# Worked example: the biaxial strain in the (11-20) plane at which LiNbO3 (R3c) reaches a given strain normal to the plane

We wish to know the biaxial strain in the (11-20) plane at which the strain normal to the plane of LiNbO3 (R3c) comes to 0.3 %, give or take 0.1 %. Calculations with PBEsol, carried out in the unnamed code, will settle the question. The calculations can be carried out only at the following settings: -1, -0.5, +0.5 and +1 %.

Starting at -1 %, the result is 0.7 %.

Our value is too high at this stage. Since a crystal that is stretched in a plane usually gets thinner across it, the next setting to try is -0.5 %, and it gives 0.3 %.

We are within the tolerance, so the search is complete.